### On the choice of biaxial strain in the (001) plane that gives AlAg (Pm) a desired volume per atom

The question here is at which biaxial strain in the (001) plane the volume per atom of AlAg (Pm) reaches 16.91 Å³, within 0.04 Å³, and calculations with r2SCAN in VASP are used to answer it. It should be kept in mind that the available settings are restricted to -1.5, 0, +1.5 and +3 %, and no calculation can be performed between or beyond them.

The first run, at +1.5 %, gives 16.68 Å³. It is known that stretching a crystal usually gives it more volume. With the current value too low, this fixes the side on which the search must continue, and the run with +3 % returned 16.89 Å³. This meets the target 16.91 Å³ within the tolerance, which concludes the search after two runs.